Which of the 11 crystals of space group P3m1 that contain carbon reaches a minimum direct gap of 1.72 eV, within 0.10 eV? The candidates are calculated in turn with HSE06@PBE, using GPAW. The calculations use structures that had previously been relaxed with r2SCAN.

The table below lists the candidates together with their mean atomic mass, which is already known.

```
candidate  mean atomic mass (u)
Si3CO8                     18.7
SnC                        65.4
Si7SnC8                    25.7
HfSi3C4                    38.8
SiC2                       17.4
Si5GeC6                    23.8
Si7PbC8                    31.2
GeC5                       22.1
Zr2Si3C5                   32.7
Si5SnC6                    27.6
Si7GeC8                    22.8
```

Earlier results for crystals of space group P3m1 that contain carbon show that those with a higher mean atomic mass mostly have a smaller minimum direct gap. This guides the choice of the next candidate. We begin with SiC2, which gives 4.22 eV. The result exceeds the target. The next candidate therefore has a higher mean atomic mass: Zr2Si3C5 (32.7 u), which gives 1.70 eV. This agrees with the target of 1.72 eV within the tolerance, which identifies the crystal sought after two runs.